Tuning AlTe (single layer) to a set mean nearest-neighbour distance through the share of Al replaced by Ga

Search for AlTe (single layer): at what share of Al replaced by Ga is the mean nearest-neighbour distance equal to 2.612 Å, within 0.003 Å? Each run is a PBEsol calculation in GPAW 26.7.0. Runs are available only at 0, 25, 50, 75 and 100 %.

First run: 25 %, giving 2.588 Å. This is below the target. To find the direction, a second run is made at 0 %. It gives 2.613 Å. This meets the target of 2.612 Å. No further runs.